We want to find the pressure at which Ba2SnPbO6 (P4/mmm) has a density of 8.41 g/cm³, to within 0.03 g/cm³. The calculations use PBEsol in VASP. Calculations can be done at 0, 4, 8 and 12 GPa and at no other settings.

The first run, at 0 GPa, gives 7.78 g/cm³. The current value is too low. From physics, pressure raises the density, so the search moves on to 8 GPa. The result is 8.20 g/cm³. From a linear estimate, the target should lie near 12.0 GPa. The closest setting available is 12 GPa, giving 8.39 g/cm³. That meets the target: at 12 GPa, the value is 8.39 g/cm³, after three runs in total.